Picking a crystal with a set transverse speed of sound from crystals of three elements

The aim is to find, among 11 crystals of three elements, a crystal with a transverse speed of sound of 1.681 km/s within 0.090 km/s. Candidates are calculated one after another with PET-OMAD-S in UPET 0.3.1.

Each candidate is listed here with its mean atomic mass, which needs no new calculation.

\begin{tabular}{lrr}
\hline
candidate & structure & mean atomic mass (u) \\
\hline
TaW3Si8 & C2/m & 79.76 \\
YRh3C & Pm-3m & 81.93 \\
Hg2TeSe & R3m & 151.94 \\
TaWC & P3m1 & 125.60 \\
CdHgP4 & F222 & 72.82 \\
YVAl6 & Cmmm & 37.72 \\
Pb3SeS2 & Immm & 127.45 \\
Sc4As3P & Pm-3m & 54.45 \\
CaMgO2 & R-3m & 24.10 \\
ZrVSi2 & Pmmm & 49.58 \\
BaSr3O4 & Pm-3m & 58.02 \\
\hline
\end{tabular}

The choice here is guided by earlier results for crystals of three elements: a higher mean atomic mass mostly comes with a lower transverse speed of sound.

1. We start with TaW3Si8, which gives 4.019 km/s.
2. Since the value is too high, we turn to Hg2TeSe, with a higher mean atomic mass of 151.94 u. The result is 1.244 km/s.
3. A linear estimate based on the last two results points to a mean atomic mass of about 140.57 u, and Pb3SeS2, the nearest remaining candidate at 127.45 u, yields 1.739 km/s.

This crystal is the one that was looked for, and the search ends here.